At what biaxial strain in the (001) plane does GeSn (I2_12_12_1) reach a volume per atom of 28.21 Å³, to within 0.04 Å³? Calculations with PBEsol in GPAW can settle this. You can't pick an arbitrary value here. Runs are possible only at -2.4, -1.6, -0.8 and 0 %.

The run at -1.6 % is the starting point, and it yields 27.97 Å³.
At this point the result is too low. The physics helps here: stretching a crystal usually gives it more volume. So 0 % is the sensible next step, and it returns 28.47 Å³.
Drawing a straight line through the last two points puts the target near -0.83 %. The closest setting I can use is -0.8 %, and it gives 28.22 Å³.
The result is within the tolerance around the target, which ends the search after three runs.